For WMo2Si6 (C222) we seek the strain along [001] under uniaxial stress that brings its mean nearest-neighbour distance to 2.5569 Å, allowing a tolerance of 0.0020 Å. The calculations are run with r2SCAN in VASP. It should be borne in mind that the computations are limited to -2.4, -1.6, -0.8 and 0 %.

Starting at -1.6 %, the result is 2.5284 Å.
It is known that stretching a crystal usually moves its atoms apart. With the present result too low, that points us towards 0 %, and the calculation there gives 2.5561 Å.
This is within the tolerance, so the search stops here.